**A search over biaxial strain in the (11-20) plane for the wanted volume per atom of CuAg (P3m1)**

The goal is a volume per atom of 14.561 Å³ for CuAg (P3m1), within 0.010 Å³. We look for the biaxial strain in the (11-20) plane that gives it. The runs use EAM in LAMMPS. Nothing between the listed points is computed. The available settings are -2.25, -1.5, -0.75 and 0 %.

First try: -1.5 %. That gives 14.386 Å³. Right now we are too low. From physics, stretching a crystal usually gives it more volume. So the next run should use -0.75 %. That run gives 14.455 Å³. A linear estimate from the last two points puts the target near +0.40 %. We run at 0 %, the closest available setting. That gives 14.557 Å³. That is close enough to the target. The search took three runs.